### A target density of states near the Fermi level sought within crystals that contain selenium

The aim is to identify, among 8 crystals that contain selenium, one whose density of states near the Fermi level equals 0.57 states/eV per atom within 0.01 states/eV per atom. Each candidate is calculated separately in FLEUR MaX-R8.1 using PBE. Relaxation of the crystal structures had been carried out beforehand with PBEsol.

The mean atomic mass of each candidate is already known and is listed below.

```
candidate         structure  mean atomic mass (u)
KTaSe3     cubic perovskite                    91
TlPd5Se              P4/mmm                   116
Cu2TeSe               P-6m2                    83
AuBiSeO                 R3m                   125
SrTaSe2               P-6m2                   107
TiSe              NiAs type                    63
SbSe3                P4/mmm                    90
Cd2TeSe                R-3m                   108
```

In earlier results for crystals that contain selenium, those with a higher mean atomic mass have, for the most part, a lower density of states near the Fermi level. The selection of candidates takes this into account.

The search begins with SrTaSe2, for which the calculated density of states near the Fermi level is 0.55 states/eV per atom. With the value too low, KTaSe3 is chosen next for its lower mean atomic mass of 91 u. The calculation returns 0.41 states/eV per atom. For KTaSe3 the value moved in the wrong direction. This indicates that the mean atomic mass does not fully determine the result, and the search goes on. With the value too low, TiSe is chosen next for its lower mean atomic mass of 63 u. The calculation returns 0.58 states/eV per atom. With this result inside the tolerance, the crystal sought has been found after three runs.